The target is a formation energy of -0.6407 eV/atom for BiSeI (Pnma), within 0.0040 eV/atom. To find the share of I replaced by Br that gives it, runs with rev-vdW-DF2 in CP2K were made. For this search, the permitted settings are 0, 25, 50 and 75 % and no others.

At 50 %, the first run gives -0.6138 eV/atom. The result exceeds the target. To find which way to move, a second run is made at 0 %, with -0.5655 eV/atom. The last two runs, joined by a straight line, point to about 78 %. Taking the nearest setting, 75 %, gives -0.6398 eV/atom. This lies within the tolerance, and the search ends here.

For reference, the complete set of runs is tabulated here in chronological order.

```
share replaced (%),formation energy (eV/atom)
50,-0.6138
0,-0.5655
75,-0.6398
```